Setting the film height of BiSbTe3 (single layer) by varying the biaxial strain in its plane

For BiSbTe3 (single layer), the biaxial strain in its plane giving a film height of 7.37 Å (within 0.01 Å) is determined by a series of PET-OMAD-S runs in UPET. No settings other than 0, +0.8, +1.6 and +3.2 % were considered in the runs.

Starting at +1.6 %, a value of 7.23 Å is obtained. The value is too low. Since one run does not show which way to go, a second run is made at +0.8 %, giving 7.30 Å. A linear estimate from the last two runs places the target at about 0.00 %, so the nearest available setting, 0 %, is used. It gives 7.37 Å. The target is thus met within the tolerance after three runs.